For MgAl3 (Cmmm), the aim is to locate the biaxial strain in the (001) plane at which the density equals 2.382 g/cm³ within 0.008 g/cm³. The runs below were done with PBE in GPAW. For this question the available runs cover -3, -1.5, 0, +1.5 and +3 % only.

The first run, at −3 %, gives 2.535 g/cm³. Given that stretching a crystal usually lowers its density, a result that is too high calls for a move toward 0 %. The run there gives 2.446 g/cm³. By a linear estimate from the last two runs, the target should lie near +2.2 %. Using the closest available setting, +1.5 %, gives 2.413 g/cm³. A linear estimate from the last two results puts the target near +2.9 %, so the next run is at +3 %, the closest setting available, and gives 2.385 g/cm³. The result lies within the allowed deviation from the target, so the search ends after four runs.

The table that follows lists each of these runs in turn, in the order they were made.

```
strain (%),density (g/cm³)
-3,2.535
0,2.446
1.5,2.413
3,2.385
```